Which of 8 crystals of space group P1 has an effective electron mass of 0.20 mₑ, within 0.01 mₑ? Effective electron mass is calculated for one candidate at a time with r2SCAN in the unnamed code.

The table lists the minimum direct gap of every candidate, taken from earlier calculations.

| candidate | minimum direct gap (eV) |
|---|---|
| Zn2HgSe3 | 0.90 |
| AlGaCu2SeS3 | 1.51 |
| Zn2HgTe3 | 0.64 |
| Zn2HgS3 | 1.43 |
| Si3SnO8 | 4.51 |
| Zn4SiGe3N8 | 2.44 |
| AlInCu2SeS3 | 1.03 |
| YAl6InO12 | 4.58 |

In earlier results for crystals of space group P1, minimum direct gap and effective electron mass mostly rise together: a larger minimum direct gap means a larger effective electron mass. This informs which candidate is tried.

For Zn2HgSe3, the first candidate, the calculation gives 0.16 mₑ. Below target. A candidate with a larger minimum direct gap is taken: AlInCu2SeS3, minimum direct gap = 1.03 eV, giving 0.17 mₑ. The value is too low. Zn2HgS3, whose minimum direct gap is larger at 1.43 eV, is calculated next and gives 0.20 mₑ. The result matches 0.20 mₑ, so this crystal is the one sought. The search ends after three runs.